The band gap of LaAl2BiO6 (R32) as a function of biaxial strain in the (0001) plane

For LaAl2BiO6 (R32), which biaxial strain in the (0001) plane brings the band gap to 4.022 eV, give or take 0.010 eV? We find out by running HSE06@PBE in GPAW. Before these calculations, the crystal structures were relaxed with a different method, r2SCAN. Calculations can be done at -1, 0, +1 and +2 % and at no other settings.

The first run, at 0 %, gives 3.954 eV.

This lies below the target. To see which way the value moves, we run at +2 % as well and get 3.797 eV.

The last two runs, joined by a straight line, point to roughly -0.9 %. We take -1 %, the nearest option, which gives 4.019 eV.

That is within the tolerance, so the search ends here after three runs.

The following table gathers the runs discussed above and keeps the order in which they were run.

| strain (%) | band gap (eV) |
|---|---|
| 0 | 3.954 |
| 2 | 3.797 |
| -1 | 4.019 |